# Control of density in Al2CdS4 (spinel) by share of S replaced by Se

We seek the share of S replaced by Se for which the calculated density of Al2CdS4 (spinel) equals 4.3 g/cm³ within 0.1 g/cm³. All runs use LDA in VASP. Runs can be carried out at 0, 37.5, 62.5, 87.5 and 100 %, and at no other setting.

At 100 %, the starting point, the result is 5.2 g/cm³.

An extreme setting was used first, and the value it produced is above the target. Because no setting lies further out, the search proceeds inward to 87.5 %, which gives 5.0 g/cm³.

A linear estimate gives about 44 %. The next run uses the nearest available setting, 37.5 %, and yields 4.3 g/cm³.

The result lies within the tolerance of the target value, and the search stops after three runs.